## Search among crystals of space group Amm2 for a given density

The task is to find which of 13 crystals of space group Amm2 has a density of 8.789 g/cm³, within 0.300 g/cm³. Single-candidate runs with PBE in VASP 6.6.1 are used.

Known mean atomic mass of the candidates:

| candidate | mean atomic mass (u) |
|---|---|
| NbVTe5 | 112 |
| Sr2ZrHfO6 | 54 |
| TiAl4W | 57 |
| CuAg11Sn4 | 108 |
| Cd4TeSe2S | 96 |
| Zr2HfNi3 | 90 |
| NaBO2 | 16 |
| NbFeSn2O6 | 48 |
| W4MoN5 | 90 |
| W2SiGe3 | 102 |
| Cu3AgAu2Sn2 | 116 |
| Ti2TaPd3Ge3 | 90 |
| KLaTi2O6 | 37 |

Earlier results for crystals of space group Amm2 show that those with a higher mean atomic mass mostly have a higher density. This guides the choice of candidates.

Run 1: NbFeSn2O6, density 5.722 g/cm³.

The result is too low. Zr2HfNi3, with a higher mean atomic mass of 90 u, follows and gives 8.946 g/cm³.

With a deviation from 8.789 g/cm³ inside the tolerance, this crystal is the one sought.